The goal is to find the pressure that gives Ti2NbVO8 (Cmm2) a lattice parameter c of 5.888 Å, within 0.003 Å. Calculations with PBEsol in VASP are used for this. The calculations can only be done at 0, 3, 6 and 12 GPa.

A first run is made at 0 GPa. It gives 5.921 Å.
So far the result is too high. Since pressure usually shortens the lattice parameters, the next setting should be 3 GPa. The run with 3 GPa gives 5.903 Å.
I drew a straight line through the last two results. It meets the target at about 5.5 GPa. The nearest setting is 6 GPa, which gives 5.886 Å.
The target of 5.888 Å is met within the tolerance. The search took three runs.

The table below lists all runs described above, in the order they were made.

```
pressure (GPa),c (Å)
0,5.921
3,5.903
6,5.886
```